### Crystals that contain oxygen screened by mean nearest-neighbour distance

Task: among 12 crystals that contain oxygen, find one whose mean nearest-neighbour distance is 2.120 Å, within 0.030 Å. The mean nearest-neighbour distance comes from r2SCAN+D3(BJ) calculations in GPAW, done one at a time. For each candidate, the mean atomic mass is already available:

| candidate | mean atomic mass (u) |
|---|---|
| InAuO (Cmme) | 109.26 |
| SnO (Pmn2_1) | 67.35 |
| MgHfO3 (P4mm) | 50.16 |
| LiAlO2 (R-3m) | 16.48 |
| ScHO2 (Cmc2_1) | 19.49 |
| NbAgSe2O7 (Cmcm) | 42.79 |
| MgTiO3 (P4mm) | 24.03 |
| SnO2 (Fd-3m) | 50.24 |
| In2O (Pn-3m) | 81.88 |
| ZnO (P4_2/mnm) | 40.69 |
| CO2 (P6_322) | 14.67 |
| SnO (P4/nmm) | 67.35 |

The search relies on a trend seen in earlier results for crystals that contain oxygen. Those with a higher mean atomic mass mostly have a larger mean nearest-neighbour distance.

ScHO2 is calculated first. The result is 1.532 Å. The value lies below the target, so the next candidate needs a higher mean atomic mass. In2O, with 81.88 u, gives 2.164 Å. The value lies above the target, so the next candidate needs a lower mean atomic mass. SnO (Pmn2_1), with 67.35 u, gives 2.110 Å. With 2.110 Å, SnO (Pmn2_1) meets the target. In total, three runs were made.